The task is to find the pressure at which the lattice parameter a of Si3GeO8 (Pmmm) reaches 2.702 Å, to within 0.001 Å. Calculations with PET-OMAD-S in UPET are used to answer it. Runs are limited to 0, 5, 10 and 15 GPa, and no intermediate settings are available.

Starting at 5 GPa, the value obtained is 2.721 Å.
It is known that pressure usually shortens the lattice parameters. As the present value is too high, the next run uses 10 GPa, which returns 2.711 Å.
The last two runs, joined by a straight line, point to about 14.5 GPa. The run at 15 GPa, the nearest available, gives 2.702 Å.
That lies within tolerance, and no further runs are needed.